## Selection by band gap among crystals that contain mercury

The 8 crystals that contain mercury are searched for a band gap of 0.80 eV, within 0.08 eV, by calculating one candidate at a time with PBE+SOC in SIESTA 5.4.2. The mean nearest-neighbour distance of each candidate is known from earlier calculations:

| candidate | structure | mean nearest-neighbour distance (Å) |
|---|---|---|
| Cs2CdHgF6 | Fm-3m | 2.47 |
| HgSnTeSe | Pmm2 | 2.88 |
| CsHgF3 | cubic perovskite | 2.50 |
| K2HgO2 | I4/mmm | 2.27 |
| Cs2CdHgCl6 | Fm-3m | 2.89 |
| Cs2CdHgH6 | Fm-3m | 2.32 |
| HgTe | rock salt | 3.02 |
| CaHgAsI | Pmm2 | 2.78 |

Among crystals that contain mercury, those with a larger mean nearest-neighbour distance have mostly had a smaller band gap in earlier results, and the choice of candidates follows this.

CaHgAsI comes first and gives 1.20 eV. Too high. Next is Cs2CdHgCl6, whose mean nearest-neighbour distance is larger at 2.89 Å, giving 0.76 eV. This crystal meets the target 0.80 eV within the tolerance and ends the search after two runs.